### Searching crystals of space group P4/mmm for a wanted density

I looked for a density of 3.87 g/cm³, within 0.20 g/cm³, among 14 crystals of space group P4/mmm. Each candidate was calculated in turn, using PBEsol in SIESTA 5.4.2.

The table lists the mean atomic mass of each candidate. These values were known beforehand.

| candidate | mean atomic mass (u) |
|---|---|
| Co2Ni9Pt | 70.10 |
| Co3Cu | 60.09 |
| LaBi2ClO4 | 82.04 |
| BaCaZr2O6 | 45.59 |
| LiAlSn2O6 | 36.73 |
| AlCu3 | 54.41 |
| NbVC2 | 41.97 |
| BaZr2SnO6 | 53.45 |
| Ca2Ti2O5 | 28.43 |
| MnFe | 55.39 |
| CaTiSO2 | 30.40 |
| Sn2Pb2TeSe2S | 121.18 |
| Ba3CaP2O | 75.72 |
| KCu4O3 | 42.66 |

Earlier results help here. For crystals of space group P4/mmm, those with a higher mean atomic mass mostly show a higher density. So the mean atomic mass guides the search.

1. The first candidate was LaBi2ClO4. Its density came out at 7.69 g/cm³.
2. That is too high, so I picked a crystal with a lower mean atomic mass: NbVC2, at 41.97 u. It gave 6.90 g/cm³.
3. Too high. Next was Ca2Ti2O5, with a lower mean atomic mass of 28.43 u. The result was 3.96 g/cm³.

This one fits, so I stopped here.